For AgGaS2 (I-42d), the biaxial strain in the (001) plane that gives a density of 4.61 g/cm³, within 0.01 g/cm³, is sought with PBE calculations in VASP. Available settings for runs: -2, -1, 0, +1 and +2 %, and none in between.

The first run, at 0 %, gives 4.54 g/cm³. Because stretching a crystal usually lowers its density, a value that is too low points to -2 %. That setting gives 4.60 g/cm³. That meets the target of 4.61 g/cm³ within tolerance. The search stops here, after two runs.